Finding the biaxial strain in its plane at which HfTeSe (single layer) reaches a set film height

Problem: at which biaxial strain in its plane does the film height of HfTeSe (single layer) reach 3.19 Å, within 0.01 Å? Calculations with PET-OMAD-S in UPET 0.3.1 answer this. The setting must be one of 0, +1.2, +2.4 and +4.8 %, as no other runs are possible.

To begin, 0 % is tried, giving 3.38 Å. Result of the first run: too high, at an extreme setting. That leaves the settings on one side only. Next: +1.2 %, which gives 3.33 Å. A straight line through the last two runs reaches the target at about +4.6 %. The nearest available setting is +4.8 %, which gives 3.19 Å. Here the result meets the target of 3.19 Å within the tolerance, and the search is finished.